# Matching a target minimum direct gap within crystals of space group Imm2

The target is a minimum direct gap of 2.862 eV, within 0.100 eV, among 12 crystals of space group Imm2. We evaluate the candidates singly with PBEsol in GPAW. Earlier calculations give the formation energy of each candidate, as the table lists.

| candidate | formation energy (eV/atom) |
|---|---|
| Si2Ge3Sn | 0.0464 |
| SrCaZr2O6 | -3.3750 |
| SrSc2TiO6 | -3.2715 |
| AlIn2As3 | -0.2751 |
| CsInP2S6 | -0.4912 |
| Mg2Cd3SeS4 | -0.8828 |
| ZrHfSiGeO8 | -2.7444 |
| ZrHfSi2O8 | -2.9479 |
| Zn5SeS4 | -0.7927 |
| RbLiGe2 | 0.1751 |
| Mg2Pb3SeS4 | -0.8302 |
| SnSiO4 | -2.0138 |

Among crystals of space group Imm2, a higher formation energy mostly goes with a smaller minimum direct gap, according to earlier results. The search uses this to pick the next candidate. The first candidate is AlIn2As3, and its minimum direct gap comes out as 0.318 eV. The value falls short, so we move to SrSc2TiO6, with a lower formation energy of -3.2715 eV/atom. It returns 2.936 eV. This crystal meets 2.862 eV, and the search concludes.